**A crystal with a set elastic constant C44, sought among crystals that contain cerium**

Sought: which of 12 crystals that contain cerium has an elastic constant C44 of 39.0 GPa, within 3.0 GPa. The elastic constant C44 is calculated with PBEsol in VASP 6.6.1, one candidate at a time. The candidates and their formation energy, taken from earlier calculations:

| candidate | structure | formation energy (eV/atom) |
|---|---|---|
| Ce2ZrS6 | P-3m1 | -1.66 |
| CeIr3B | Pm-3m | -0.52 |
| CeRh3B | Pm-3m | -0.73 |
| NaCeTi2O6 | Fm-3m | -3.04 |
| CePdSn | half-Heusler | -0.77 |
| CeS | rock salt | -2.09 |
| Ce2SnO6 | P-3m1 | -2.84 |
| CeIrAs | P6_3/mmc | -0.98 |
| Ce3InO | Pm-3m | -1.34 |
| Ce2TiO6 | P-3m1 | -3.28 |
| LaCeO3 | P3m1 | -3.42 |
| CeO2 | fluorite | -3.56 |

Earlier results for crystals that contain cerium show that those with a higher formation energy mostly have a lower elastic constant C44. This was used to guide the choice.

For NaCeTi2O6, taken first, the elastic constant C44 is 91.3 GPa. The value lies above the target. A higher formation energy is therefore sought, and CeIrAs, at -0.98 eV/atom, gives 38.4 GPa. This crystal matches the target, so the search is stopped. Total: two runs.